Problem: which of 9 crystals of space group I-4m2 that contain nitrogen has a maximum zone-centre phonon frequency without LO shift of 502.0 cm⁻¹, within 6.0 cm⁻¹? The maximum zone-centre phonon frequency without LO shift is calculated with PET-OMat-S in UPET, one candidate at a time.

The mean nearest-neighbour distance of each candidate is known from earlier calculations:

<table>
<tr><th>candidate</th><th>mean nearest-neighbour distance (Å)</th></tr>
<tr><td>Mg2VBiN4</td><td>2.1540</td></tr>
<tr><td>Mg2TaBiN4</td><td>2.2079</td></tr>
<tr><td>Al2InSb5N8</td><td>2.0509</td></tr>
<tr><td>Mg2NbBiN4</td><td>2.2274</td></tr>
<tr><td>MgTa2PbN4</td><td>2.2420</td></tr>
<tr><td>Ga2InN3</td><td>2.0139</td></tr>
<tr><td>Al2InAs2N</td><td>2.2762</td></tr>
<tr><td>Al2GaAsN2</td><td>2.0419</td></tr>
<tr><td>CaMgTa2N4</td><td>2.2078</td></tr>
</table>

Guide for the choice: in earlier results for crystals of space group I-4m2 that contain nitrogen, the maximum zone-centre phonon frequency without LO shift is mostly lower where the mean nearest-neighbour distance is larger.

1. Starting with Al2InAs2N, the result is 434.1 cm⁻¹.
2. To bring the value up, CaMgTa2N4 is taken next, since its mean nearest-neighbour distance is smaller (2.2078 Å). The result is 677.4 cm⁻¹.
3. Next comes MgTa2PbN4, whose mean nearest-neighbour distance of 2.2420 Å is nearest to 2.2571 Å, where a straight line through the last two results reaches the target. It gives 503.4 cm⁻¹.

Here the crystal meets the target of 502.0 cm⁻¹, and no further candidates need checking.